**Adjustment of biaxial strain in the (001) plane to reach a chosen volume per atom for ZrHfO4 (Pc)**

At which biaxial strain in the (001) plane the volume per atom of ZrHfO4 (Pc) reaches 10.670 Å³, within 0.010 Å³, is determined below by a series of PET-OMAD-S+D3(BJ) calculations in UPET. The available runs are restricted to the settings -1.5, -1, -0.5 and 0 %.

The first run, at -0.5 %, gives 10.809 Å³. The last value was too high. Because stretching a crystal usually gives it more volume, the search continued at -1.5 %, where the value is 10.668 Å³. With this result the target of 10.670 Å³ is met within the tolerance, and the search ends.